Selection of a crystal by formation energy among crystals of three elements

The task is to find which of 10 crystals of three elements has a formation energy of -0.4209 eV/atom, within 0.0900 eV/atom. The formation energy is calculated for one candidate at a time with LDA in SIESTA. The table below gives the mean atomic mass for each candidate.

| candidate | mean atomic mass (u) |
|---|---|
| Ti3IrSi4 (Pm) | 56.0 |
| GeSn3C2 (P3m1) | 75.5 |
| VPt2Se6 (P-3m1) | 101.7 |
| HfTi3O8 (C2/m) | 37.5 |
| MgGeO3 (C2/m) | 29.0 |
| GeBi2Te4 (R-3m) | 143.0 |
| LiTi3Se6 (P-3m1) | 62.4 |
| LiSc2Co (Heusler) | 38.9 |
| In2TeSe (P3m1) | 109.1 |
| TaRuN2 (P3m1) | 77.5 |

Earlier results show that formation energies of crystals of three elements mostly rise with their mean atomic masses. The choice of candidates follows this. The search starts with Ti3IrSi4, which gives -0.7236 eV/atom. Too low. Moving to a higher mean atomic mass, the next run is LiTi3Se6 (mean atomic mass 62.4 u), with a result of -1.2690 eV/atom. With LiTi3Se6 the deviation increased, against the expected trend. The mean atomic mass alone does not account for the result, so further runs follow. Since the value is below the target, TaRuN2 is chosen next for its higher mean atomic mass of 77.5 u. It yields -0.7494 eV/atom. The result falls short of the target. The next candidate has a higher mean atomic mass: VPt2Se6 (101.7 u), which gives -0.4390 eV/atom. With -0.4390 eV/atom, VPt2Se6 meets the target. No further candidates are calculated.